## Finding a crystal with a chosen band gap among crystals of space group P3m1

We have 11 crystals of space group P3m1 and want one with a band gap of 1.406 eV, give or take 0.100 eV. The band gap is calculated with GLLB-SC, using GPAW, for one crystal at a time. The crystal structures were relaxed beforehand with a different method, PBEsol.

For every candidate we already know the mean atomic mass, as the following table shows.

```
candidate  mean atomic mass (u)
Ca2PCl                       37
Al2InSb3                     89
CaZnO2                       34
Zn3HgSeS3                    71
AlGaAsP                      51
Zn6CdHgS8                    60
ScCuS2                       43
Cd3HgSeS3                    89
MgCdTe2                      98
Al2GaAsP2                    43
MgZnHgTe3                   112
```

We can use what is known about crystals of space group P3m1. In earlier results, those with a higher mean atomic mass mostly had a smaller band gap, and we choose the next candidate accordingly. We begin with ScCuS2, which gives 2.058 eV. To bring the result down, we pick a crystal with a higher mean atomic mass, namely Zn6CdHgS8 at 60 u. The calculation gives 1.938 eV. Too high. We therefore choose Zn3HgSeS3, with a higher mean atomic mass of 71 u, and obtain 1.906 eV. That is too high, so we turn to a crystal with a higher mean atomic mass: Al2InSb3, with 89 u. It gives 1.472 eV. This result agrees with 1.406 eV within the tolerance, and the search ends with this crystal after four runs.